Tuning the minimum direct gap of In2S3 (R-3c) by shear strain between [11-20] and [1-100]

The question is at which shear strain between [11-20] and [1-100] the minimum direct gap of In2S3 (R-3c) reaches 1.148 eV, within 0.004 eV. Calculations with r2SCAN in VASP answer it. Only the settings 0, +1.8, +3.6 and +5.4 % are available for runs.

The search starts at 0 %. The value there is 1.230 eV. The first setting tried was the outermost one available. The value it produced was too high. Only one direction is left open. The next run uses +3.6 % and returns 1.172 eV. Drawing a straight line through the last two results gives about +5.1 %. The closest setting available is +5.4 %. It yields 1.150 eV. This is close enough to the target. No further runs are needed.